## Finding the pressure for a target phonon-limited resistivity at 300 K in Ru (hcp)

The question is at which pressure the phonon-limited resistivity at 300 K of Ru (hcp) reaches 6.16 μΩ cm, within 0.06 μΩ cm. Calculations with r2SCAN in the unnamed plane-wave code answer it. The available settings are limited to 0, 4, 8, 12 and 16 GPa.

A first calculation at 8 GPa yields 5.81 μΩ cm. This is too low. With one run, the right direction is unknown. The second run uses 12 GPa. Its result is 5.51 μΩ cm.

By a linear estimate, the target lies at about 3.3 GPa. We take the nearest available setting, 4 GPa. The result is 6.14 μΩ cm. The result falls inside the tolerance. The search is complete.